The question was at which pressure the lattice parameter b of LiAuO (Fddd) reaches 7.90 Å, within 0.06 Å. I answered it with PBE calculations in the unnamed code. Keep in mind that the calculations can only be done at 0, 5, 10, 15 and 20 GPa.

Starting at 0 GPa, the calculation gave 8.60 Å. With the current value too high, and given that pressure usually shortens the lattice parameters, the sensible next step was 10 GPa. It produced 7.88 Å. That was close enough, so the search ended after two runs. An interpolation between the runs places exactly 7.90 Å at about 9.72 GPa.